The question is at which biaxial strain in the (001) plane the Fermi velocity of ScS (rock salt) comes to 7.351 ×10⁵ m/s, within 0.020 ×10⁵ m/s. It was answered by calculations with WC using SIESTA 5.4.2. No settings other than -1, 0, +1 and +2 % can be used in the calculations.

The calculation at 0 %, the first of the series, gave 7.542 ×10⁵ m/s. The result exceeds the target. Since one run cannot indicate the direction, a further run was made at +1 %, which yielded 7.354 ×10⁵ m/s. The target of 7.351 ×10⁵ m/s was thus met within the tolerance, and no further runs were made.